# Screening crystals that contain scandium by effective electron mass

Question: which of 13 crystals that contain scandium has an effective electron mass of 2.01 mₑ, within 0.07 mₑ? We calculate the effective electron mass one candidate at a time, using r2SCAN+rVV10 in VASP. The geometries come from an earlier relaxation with r2SCAN.

Earlier calculations cover the minimum direct gap of each candidate. The values are collected in this table.

| candidate | structure | minimum direct gap (eV) |
|---|---|---|
| ScAlO3 | R32 | 5.04 |
| Sc5Al3N8 | R-3m | 1.94 |
| Sc2GaInO6 | R3 | 3.89 |
| ScAl2In2N5 | I-4m2 | 1.53 |
| ScTaSiGeO8 | I-4m2 | 4.59 |
| ScAlGa2N4 | Pm | 3.17 |
| ScInN2 | P3m1 | 1.14 |
| La2ScAl3O9 | P-3m1 | 2.61 |
| La2ScAlO6 | C2/m | 4.55 |
| YSc6InN8 | C2/m | 0.78 |
| Mg2ScNbO6 | P4/mmm | 2.29 |
| ScAlGa2N4 | Cmmm | 0.99 |
| La2ScAlO6 | P4/mmm | 3.39 |

Among crystals that contain scandium, a larger minimum direct gap mostly goes with a larger effective electron mass. This comes from earlier results. It helps us pick the next candidate.

We start with La2ScAlO6 (P4/mmm). The result is 0.59 mₑ. The result is below the target. The next candidate should have a larger minimum direct gap. We take ScAlO3, whose minimum direct gap is 5.04 eV, and get 1.97 mₑ. The result is close enough to the target. So this crystal is the one we wanted.